The aim is to find the thickness of a film with (110) faces at which InSb (zinc blende) has a minimum direct gap of 0.7 eV to within 0.1 eV. Each run is a PBE calculation in Quantum ESPRESSO. Calculations are available only at 4.7, 9.4, 14.1 and 18.8 Å.

Starting from 18.8 Å gives 0.2 eV.

At the end of the range, the first run fell short of the target. That leaves the settings on one side only. With 9.4 Å, the result is 0.7 eV. This is within the tolerance, so the search ends after two runs.